### Which of the films with (110) faces that contain boron has the wanted surface energy

Among 9 films with (110) faces that contain boron, the question is which has a surface energy of 2.053 J/m², within 0.060 J/m². To answer it, candidates are calculated in turn with MACE-MPA-0 in MACE.

The following table collects the mean nearest-neighbour distance of the candidates from earlier calculations.

| candidate | crystal structure | film | mean nearest-neighbour distance (Å) |
|---|---|---|---|
| FeCoB(110) | Fmmm | 7.1 Å | 2.04 |
| FeNiB(110) | Fmmm | 3.6 Å | 2.00 |
| VMnB8(110) | P2/m | 7.4 Å | 1.78 |
| AlB2P3(110) | Cmc2_1 | 5.2 Å | 1.98 |
| CrFeB8(110) | P2/m | 7.4 Å | 1.76 |
| MnCoB4(110) | Pmm2 | 7.1 Å | 1.80 |
| Fe2CoNiB2(110) | Fmm2 | 3.6 Å | 2.00 |
| NbBO4(110) | I4_1/amd | 4.4 Å | 1.59 |
| BSbO4(110) | I4_1/amd | 4.4 Å | 1.61 |

For films with (110) faces that contain boron, previous results suggest a simple guide: where the mean nearest-neighbour distance is larger, the surface energy is mostly higher as well. The candidates are picked with this in mind. For VMnB8(110), the first candidate, the calculated surface energy is 2.228 J/m². That is too high, so the next candidate has a smaller mean nearest-neighbour distance: BSbO4(110), with 1.61 Å. It gives 0.920 J/m². A straight line through the last two results puts the target at a mean nearest-neighbour distance of about 1.76 Å. Of the candidates left, CrFeB8(110) comes nearest (1.76 Å), and it gives 2.063 J/m². The search ends with this crystal, after three runs.